### Matching a required electron affinity within a set of films that contain lithium

Our goal is a crystal with an electron affinity of 2.6 eV, allowing 0.2 eV either way. There are 11 films that contain lithium to choose from, and each calculation, done with HSE06@PBE in GPAW, covers one of them. The structures used here were relaxed beforehand with PBEsol.

From earlier calculations we already know the band gap of every candidate:

```
candidate         crystal structure                     film  band gap (eV)
Li2NbBiO6(11-20)                R-3                   10.4 Å            2.4
Li2HCl(11-20)                  R-3m                   11.6 Å            4.6
LiNbO3(11-20)                   R-3                   10.4 Å            5.7
LiGaO2(11-20)                  R-3m                    7.3 Å            4.1
LiAlO2(11-20)                  R-3m                    5.6 Å            5.1
Li2HfF6(10-10)                P-31m                   17.2 Å            9.7
LiAgF4(001)                  P2_1/c                   12.1 Å            2.7
Li2S(111)              antifluorite                   16.4 Å            4.4
LiZnN(110)             half-Heusler                    6.9 Å            1.5
LiAgF2(11-20)              P6_3/mmc                    7.3 Å            3.6
Na4Li2S3(111)                     –  11 Å, Li at the surface            3.7
```

For films that contain lithium, earlier results show the band gap and the electron affinity mostly moving in opposite directions, so a larger band gap suggests a smaller electron affinity. That guides our choice.

The first candidate is Li2HfF6(10-10). Its electron affinity comes out as 0.9 eV.

Being below the target, the result points to a smaller band gap. For LiNbO3(11-20) (band gap 5.7 eV), the calculation gave 2.6 eV.

That is close enough. LiNbO3(11-20) gives 2.6 eV, and the target of 2.6 eV is met after two runs.